The task is to find, among 12 films with (001) faces that contain fluorine, a crystal whose electron affinity is 0.906 eV, to within 0.100 eV. Each candidate is calculated in turn with PBE in GPAW.

The following table shows the band gap of the candidates, as found in earlier calculations.

| candidate | crystal structure | film | band gap (eV) |
|---|---|---|---|
| Na3HF2(001) | C2/m | 19.0 Å | 3.84 |
| BaF2(001) | Pnma | 16.0 Å | 5.83 |
| Rb3B3H8F4(001) | – | 10 Å, F at the surface | 5.25 |
| MgF2(001) | Pa-3 | 5.0 Å | 5.69 |
| NaMnF4(001) | P2_1/c | 8.4 Å | 1.62 |
| NaF(001) | rock salt | 11.7 Å | 5.66 |
| SnF2(001) | P4_12_12 | 10.6 Å | 3.25 |
| Rb2K3F5(001) | – | 14 Å, Rb at the surface | 4.71 |
| HfNF(001) | P-1 | 10.6 Å | 2.25 |
| Cs2CdF4(001) | I4/mmm | 22.3 Å | 3.97 |
| KF(001) | rock salt | 5.4 Å | 5.03 |
| K3Ag2F5(001) | – | 14 Å, Ag at the surface | 1.68 |

The choice is guided by earlier results for films with (001) faces that contain fluorine. In these, a larger band gap mostly comes with a smaller electron affinity.

The first candidate is Rb3B3H8F4(001), with an electron affinity of 1.050 eV. This is above the target. A larger band gap should help. NaF(001) has a band gap of 5.66 eV, and its result is 1.153 eV. The rule of thumb does not hold for NaF(001), whose result lies further from the target. Clearly more than the band gap counts here, and we continue. Since the value exceeds the target, we choose a larger band gap: BaF2(001) (5.83 eV), which gives 0.960 eV. This matches the target within the tolerance, so this crystal is the one we were looking for.